### Selecting one of the crystals of space group R-3m by effective electron mass

The aim was to find, among 8 crystals of space group R-3m, one whose effective electron mass is 0.551 mₑ to within 0.010 mₑ. I used LDA in GPAW and calculated one candidate at a time. All calculations start from structures that I relaxed earlier with r2SCAN. Values of the band gap from earlier calculations are available for all candidates. They are listed here.

| candidate | band gap (eV) |
|---|---|
| Ca3LiMgB3N6 | 2.0 |
| LiTaN2 | 1.1 |
| CsLaS2 | 2.3 |
| YAgO2 | 2.4 |
| RbTaN2 | 0.9 |
| K2SrC2O6 | 3.7 |
| SrMgTe2 | 1.6 |
| Sn2SeO3 | 1.5 |

For crystals of space group R-3m, earlier results indicate that a larger band gap mostly goes with a larger effective electron mass, and I chose the candidates with this in mind.

I started with Ca3LiMgB3N6, which gives 0.398 mₑ. The result lies below the target, so the next candidate was YAgO2, with a larger band gap of 2.4 eV. Its result is 0.594 mₑ. The linear estimate from the last two results is a band gap of about 2.3 eV. Among the remaining crystals, CsLaS2 with 2.3 eV is nearest, and its result is 0.572 mₑ. After three runs, the search ends without a match. From the results so far and the rule that guided the search, I expected the wanted crystal to have a band gap between 2.0 eV and 2.3 eV, but none of the untried candidates falls in that range. The closest result was that of CsLaS2, at 0.572 mₑ.